### Finding the biaxial strain in the (001) plane at which HfTiO4 (I-4m2) attains a target volume per atom

At what biaxial strain in the (001) plane does the volume per atom of HfTiO4 (I-4m2) come to 12.85 Å³, within 0.01 Å³? Calculations with MACE-MPA-0 in MACE 0.3.16 provide the answer. I could run the calculations only at the following settings: -2.4, -1.6, -0.8 and 0 %.

At 0 %, the first calculation yielded 13.01 Å³.

It is known that stretching a crystal usually gives it more volume. Because the current value was too high, this pointed to -1.6 % as the next setting, and the run there gave 12.85 Å³. With this value inside the tolerance, I ended the search, having made two runs.